Problem: which of 13 lead-doped crystals has a change in volume per atom of 0.7 %, within 0.1 %? The change in volume per atom is calculated with r2SCAN in the unnamed plane-wave code, one candidate at a time. Previous calculations provide the distance to the site's neighbours of all candidates. They are collected in the following table.

| candidate | crystal structure | defect | mean distance to neighbours (Å) |
|---|---|---|---|
| La4InTe3 | I4/mmm | Pb-doped, cell of 32 atoms | 3.270 |
| Ca2SnO4 | Pbam | Pb-doped, cell of 28 atoms | 2.199 |
| InAs | rock salt | Pb-doped, cell of 32 atoms | 2.951 |
| InAlN2 | I-42d | Pb-doped, cell of 32 atoms | 2.284 |
| Pt2Bi3Sb | R-3 | Pb-doped, cell of 24 atoms | 2.884 |
| In2O3 | R3m | Pb-doped, cell of 35 atoms | 2.143 |
| In2Pt | antifluorite | Pb-doped, cell of 24 atoms | 2.818 |
| Hf2Ta2NbC5 | R3m | Pb-doped, cell of 30 atoms | 2.386 |
| InS | Pnnm | Pb-doped, cell of 32 atoms | 2.790 |
| MgSc | CsCl type | Pb-doped, cell of 32 atoms | 3.138 |
| Al3Rh2Ru | P4/mmm | Pb-doped, cell of 24 atoms | 2.672 |
| Ga2InN3 | P3m1 | Pb-doped, cell of 36 atoms | 2.187 |
| AlGa2In3N6 | Cm | Pb-doped, cell of 36 atoms | 2.199 |

The choice is guided by earlier results for lead-doped crystals: in these, a larger distance to the site's neighbours mostly comes with a smaller change in volume per atom. The search begins with Pb-doped AlGa2In3N6, which gives 1.4 %. Too high, so a larger distance to the site's neighbours is chosen: Pb-doped Hf2Ta2NbC5, at 2.386 Å. Result: 2.8 %. Against expectation, Pb-doped Hf2Ta2NbC5 moved the result away from the target. The distance to the site's neighbours alone does not determine the outcome. The search goes on. Since the value exceeds the target, we move to a larger distance to the site's neighbours and take Pb-doped MgSc, whose distance to the site's neighbours is 3.138 Å. The result is -0.3 %. Linear estimate: distance to the site's neighbours about 2.895 Å. Nearest remaining candidate: Pb-doped Pt2Bi3Sb, 2.884 Å. Result: 0.7 %. This is the crystal that was looked for. The search took four runs.